**Finding the share of Ni replaced by Pt at which MnFeNi6 (Fm-3m) reaches a set mean nearest-neighbour distance**

Using PET-OMat-S in UPET, I search for the share of Ni replaced by Pt that gives MnFeNi6 (Fm-3m) a mean nearest-neighbour distance of 2.51 Å, with a tolerance of 0.01 Å. Runs are possible at 0, 33.3, 66.7, 83.3 and 100 %, and at no settings outside this list.

The run at 66.7 % comes first and gives 2.67 Å. This is too high. To learn which way to move, I run a second point at 100 %, which gives 2.77 Å. A linear estimate from the last two runs puts the target near 13 %, so I run at 0 %, the closest setting available. It gives 2.51 Å. The value is within the tolerance, which completes the search in three runs.

All runs described so far are summarized below, listed in the order they were made.

<table>
<tr><th>share replaced (%)</th><th>mean nearest-neighbour distance (Å)</th></tr>
<tr><td>66.7</td><td>2.67</td></tr>
<tr><td>100</td><td>2.77</td></tr>
<tr><td>0</td><td>2.51</td></tr>
</table>